We look for the biaxial strain in the (001) plane at which PdPtSi (half-Heusler) has a mean nearest-neighbour distance of 2.4755 Å. A deviation of up to 0.0020 Å is accepted. The calculations use PET-MAD-S 1.6 in UPET. The available settings are limited to -1.5, 0, +1.5 and +3 %.

The search starts at 0 %. The result is 2.4615 Å. At this point the value is too low. The relevant fact is that stretching a crystal usually moves its atoms apart. This points to +3 % as the next setting. The run gives 2.4910 Å. A straight line through the last two runs reaches the target at about +1.4 %. The nearest available setting is +1.5 %. It gives 2.4745 Å. The result lies within the tolerance. The search took three runs in total.